Determination of the biaxial strain in the (110) plane that yields a target volume per atom in FeCo6Pt (P4/mmm)

At which biaxial strain in the (110) plane does the volume per atom of FeCo6Pt (P4/mmm) come to 11.04 Å³, within 0.02 Å³? This is determined from PBEsol calculations carried out in VASP 6.6.1. Calculations can be carried out only at -1.5, -0.75, 0, +0.75 and +1.5 %.

The first run, at 0 %, gives 11.16 Å³. The current value is too high. It is known that stretching a crystal usually gives it more volume. The search therefore moves to −0.75 %, which yields 11.05 Å³. The target, 11.04 Å³, is thus reached within the tolerance after two runs.